To find the share of Rh replaced by In for which the entropy at 298 K of CuRhO2 (R-3m) is 19.84 J/(K·mol of atoms) (within 0.20 J/(K·mol of atoms)), I ran a series of PBEsol calculations in VASP. Only 0, 33.3, 66.7 and 100 % can be used as settings.

Starting at 100 %, I obtain 24.43 J/(K·mol of atoms). First run: an extreme setting, and the value is too high. There is nothing further out in that direction, so the search moves the other way. 66.7 % gives 22.74 J/(K·mol of atoms). A straight line through the last two runs reaches the target at about 10 %. The nearest available setting is 0 %, which gives 19.93 J/(K·mol of atoms). This is within the tolerance of the target, so I stopped the search here.

All runs discussed above are listed in the table that follows, from first to last.

| share replaced (%) | entropy at 298 K (J/(K·mol of atoms)) |
|---|---|
| 100 | 24.43 |
| 66.7 | 22.74 |
| 0 | 19.93 |